**Finding a crystal with a chosen maximum gap near the Fermi level among selenium-doped crystals**

The task is to find, among 11 selenium-doped crystals, a crystal with a maximum gap near the Fermi level of 3.09 eV, to within 0.20 eV. Each candidate is calculated separately with r2SCAN in the unnamed plane-wave code. Earlier calculations give the distance to the site's neighbours of each candidate. The table below lists these values.

\begin{tabular}{lrrr}
\hline
candidate & crystal structure & defect & mean distance to neighbours (Å) \\
\hline
CaSiO3 & cubic perovskite & Se-doped, cell of 40 atoms & 2.1758 \\
Ga2TeS2 & I4\_1md & Se-doped, cell of 30 atoms & 2.3718 \\
Cd2Si2As3P & C2 & Se-doped, cell of 32 atoms & 2.6022 \\
CdCu2SnS4 & I-42m & Se-doped, cell of 32 atoms & 2.5155 \\
KClO3 & P2\_1/m & Se-doped, cell of 40 atoms & 1.6563 \\
CaMoO4 & I4\_1/a & Se-doped, cell of 24 atoms & 2.2871 \\
InAs & zinc blende & Se-doped, cell of 32 atoms & 2.6928 \\
AlAgO2 & R-3m & Se-doped, cell of 52 atoms & 2.3483 \\
GaAlN2 & P3m1 & Se-doped, cell of 48 atoms & 2.3082 \\
BeO & P4\_2/mnm & Se-doped, cell of 32 atoms & 2.0263 \\
SbS2 & – & Se-doped, sheet, cell of 30 atoms & 2.5490 \\
\hline
\end{tabular}

In earlier results for selenium-doped crystals, crystals with a larger distance to the site's neighbours mostly show a smaller maximum gap near the Fermi level. The choice of candidate follows this trend. We start the search with Se-doped CdCu2SnS4 and obtain 0.43 eV. Too low. To bring the value up, we move to a smaller distance to the site's neighbours. The next candidate is Se-doped CaSiO3 with 2.1758 Å, and it gives 3.15 eV. That is close enough to 3.09 eV, and the search ends with this crystal.